## A numerical search through crystals that contain aluminium for a wanted estimated Vickers hardness

Using SIESTA with PBEsol, I determine which of 9 crystals that contain aluminium has an estimated Vickers hardness of 5.7 GPa, to within 0.1 GPa, by calculating one candidate after another. From earlier calculations I already have the mean nearest-neighbour distance for every candidate:

\begin{tabular}{lrr}
\hline
candidate & structure & mean nearest-neighbour distance (Å) \\
\hline
AlIn2P3 & I-4m2 & 2.4739 \\
AlInAs2 & P-4m2 & 2.5204 \\
AlInP2 & P-4m2 & 2.4321 \\
Al2AsP & R3m & 2.4036 \\
AlSb & wurtzite & 2.6764 \\
AlIn3P4 & P-43m & 2.4575 \\
AlGaSbP & Pmm2 & 2.4758 \\
AlGa2As2P & Imm2 & 2.4088 \\
AlP & R-3m & 2.3131 \\
\hline
\end{tabular}

Earlier results for crystals that contain aluminium show that those with a larger mean nearest-neighbour distance mostly have a lower estimated Vickers hardness. I use this to guide the choice of the next candidate.

I begin with AlSb and obtain an estimated Vickers hardness of 4.3 GPa.

The last value is too low. I continue with AlGaSbP, whose mean nearest-neighbour distance of 2.4758 Å is smaller, and get 5.5 GPa.

Linear estimate from the last two results: the target at a mean nearest-neighbour distance near 2.4424 Å. The closest remaining candidate is AlInP2, with 2.4321 Å, and it yields 5.7 GPa.

The result is close enough to 5.7 GPa, so this crystal is my answer.